## Matching a target band gap within crystals that contain aluminium

I want to find which of 13 crystals that contain aluminium has a band gap of 6.06 eV, within 0.10 eV. I calculate the band gap one candidate at a time with HSE06 in VASP. I used structures relaxed with r2SCAN as input for these calculations. Below are the candidates with their known mean atomic mass.

```
candidate	mean atomic mass (u)
AlGaInP3 (P3m1)	51
Sc2Al3InN6 (C2/m)	31
NbAl3 (Cu3Au type)	43
Al2O3 (Cmc2_1)	20
Al3As2N (I-4m2)	41
AlGa2N3 (Immm)	35
AlAgSe2 (P-4m2)	73
Al2In4Sb5P (P3m1)	96
Al5GaAs3N3 (P3m1)	39
AlGa2P3 (I-4m2)	43
AlGa5Sb2As4 (P1)	77
Y3AlInN5 (R3m)	48
Al3Ga3AsP5 (P3m1)	43
```

I rely on a trend seen in earlier results for crystals that contain aluminium: those with a higher mean atomic mass mostly have a smaller band gap.

The first run, on Al2In4Sb5P, gives 0.00 eV.

The result is too low. Next is Al2O3, whose mean atomic mass is lower at 20 u, and it gives 6.06 eV.

That matches the target of 6.06 eV, so the search ends here after two runs.